This section determines the biaxial strain in the (0001) plane at which GaBAsP (R3m) has a density of 4.523 g/cm³, to within 0.010 g/cm³, using PBEsol calculations in Quantum ESPRESSO. Only a fixed set of settings could be run, namely -1.2, 0, +1.2 and +2.4 %.

At 0 %, the first calculation yielded 4.614 g/cm³.

The last result was too high, and because stretching a crystal usually lowers its density, the following run used +2.4 %. It returned 4.437 g/cm³.

From a straight line through the previous two runs, I estimated about +1.2 %. The nearest setting available was +1.2 %, where the value came out as 4.524 g/cm³.

This falls within the tolerance, and the search was complete.

All of the calculations discussed above are summarised in the following table in order of execution.

| strain (%) | density (g/cm³) |
|---|---|
| 0 | 4.614 |
| 2.4 | 4.437 |
| 1.2 | 4.524 |